For IrO2 (rutile), the volume per atom is to be brought to 11.144 Å³, within 0.005 Å³, by varying the strain along [001] under uniaxial stress. Calculations with MACE-MPA-0 in MACE supply the values. Runs can be performed at -1, 0, +1 and +2 % and at no other settings.

The search begins at 0 %, which gives 11.110 Å³. So far the result is too low. It is known that stretching a crystal usually gives it more volume. The search therefore moves to +2 %, which gives 11.183 Å³. By a linear estimate from the two most recent runs, the target lies at about +0.9 %. At +1 %, the nearest available setting, the result is 11.144 Å³. The search ends here, after three runs. The result is within the tolerance.